## Reaching a target mean nearest-neighbour distance in In2Ag2Au3Sn3 (Pm) by varying the pressure

Goal: a mean nearest-neighbour distance of 2.8383 Å for In2Ag2Au3Sn3 (Pm), within 0.0030 Å, by choosing the pressure. Method: PBEsol, run in Quantum ESPRESSO. Runs are available only at 0, 1.5, 3 and 6 GPa.

The starting point is 3 GPa. There the value is 2.8109 Å. So far the value is too low. We know that pressure usually brings the atoms closer together. The search therefore moves to 0 GPa. The result is 2.8367 Å. That result is close enough to the target of 2.8383 Å. The search stops here.